The search concerns 14 crystals of three elements, and the goal is a Young's modulus of 68.9 GPa, within 10.0 GPa. With GFN1-xTB in tblite 0.8.0, the candidates are calculated one at a time. Values of the mean nearest-neighbour distance, known from earlier calculations, are available for all candidates and are gathered below.

```
candidate  structure  mean nearest-neighbour distance (Å)
W2SeS3          P3m1                               2.4348
B3AsN2          C2/m                               1.5702
Al8AsP7         P3m1                               2.3979
Si5PbN8          I-4                               1.7901
Si3Ge5Sn2         C2                               2.4779
LiZnC12       P6/mmm                               1.6378
IrRu3O8         P2/m                               1.8995
In2AsP          Pmm2                               2.5981
Ti4CN3          C2/m                               2.0875
Si5SnC6           R3                               1.9315
Ti3CN2          Cmcm                               2.0895
ZrSi5N8          I-4                               1.7788
Cu3I2Br           Cm                               2.6077
Si3PbC4        P-43m                               1.9804
```

For crystals of three elements, earlier results link a larger mean nearest-neighbour distance to a lower Young's modulus in most cases. The choice of the next candidate follows this rule.

A first calculation, for Si5SnC6, yields a Young's modulus of 296.2 GPa.

This is too high, so a crystal with a larger mean nearest-neighbour distance comes next: Cu3I2Br, with 2.6077 Å. It gives 42.4 GPa.

According to a straight line through the two most recent results, the target corresponds to a mean nearest-neighbour distance of about 2.5371 Å. Of the crystals not yet calculated, Si3Ge5Sn2, with 2.4779 Å, lies nearest, and it gives 86.6 GPa.

A straight line through the last two results puts the target at a mean nearest-neighbour distance of about 2.5299 Å. Of the crystals left, In2AsP comes nearest, at 2.5981 Å, and gives 50.3 GPa.

No further candidate remains whose mean nearest-neighbour distance lies between 2.4779 Å and 2.5981 Å, the range in which the results so far and the rule of the search locate a crystal with 68.9 GPa. The best approach to it was made by Si3Ge5Sn2, at 86.6 GPa, and the search is concluded.